In this example we ask at which biaxial strain in the (001) plane the in-plane stress of MgV3Cu3Pd (P4mm) reaches -1.8 GPa, within 0.3 GPa. We answer the question with calculations using PBEsol in GPAW 26.7.0. The available settings are limited to -2.4, -1.2, +1.2 and +2.4 %, and the answer must be sought among these.

At -2.4 %, the calculated value is -4.1 GPa. The value so far is too low. We know that more stretching needs more tensile stress, so the next setting to try is +1.2 %. It gives 1.4 GPa.

The last two runs define a straight line, which crosses the target at approximately -0.9 %. At the nearest available setting, -1.2 %, we obtain -1.8 GPa. This is within the tolerance of the target, so the search ends here after three runs.